Finding the number of layers that gives AlCl3 (C2/m) a specified band gap

This problem asks for the number of layers that brings the band gap of AlCl3 (C2/m) to 5.313 eV, within 0.020 eV. Each run is a PBE+D3(BJ) calculation in SIESTA. Prior to the calculations, each crystal structure had been relaxed with r2SCAN+D3(BJ). Only the settings 1, 2, 3 and 4 layers are available for the runs.

Starting at 1 layer, the calculation gives 5.595 eV. The first run, at the extreme setting, gave a value that was too high, which leaves only one direction open. The run at 3 layers comes next and yields 5.321 eV. This result is acceptable within the tolerance, which ends the search.